**Screening of crystals of space group R3m for a prescribed density**

Using VASP and PBEsol, the density is calculated for candidates from a set of 13 crystals of space group R3m, one at a time, until a value within 0.200 g/cm³ of 3.123 g/cm³ is found. Each candidate is listed with its mean atomic mass, which does not need to be calculated.

```
candidate	mean atomic mass (u)
MnCoNi2	57.8
CdHg4Se5	131.0
Cu3AsSe3S	66.8
InTlSeS	107.6
NaBrO3	30.2
B5Sb2P3	39.0
CrCdTeSe	92.7
Si7Ge	33.7
Cd3Cu2P10	51.6
AlIn3Sb3N	93.8
Si3C7	16.8
AgAu2Sn	155.1
LiSbTeO	68.1
```

Selection rule, valid for crystals of space group R3m: a higher mean atomic mass mostly indicates a higher density, according to earlier results.

For B5Sb2P3, the first crystal calculated, the density comes out as 4.623 g/cm³. To lower the result, Si3C7 is chosen, whose mean atomic mass is lower (16.8 u). Its value is 3.240 g/cm³. This crystal is the one sought, and the search ends.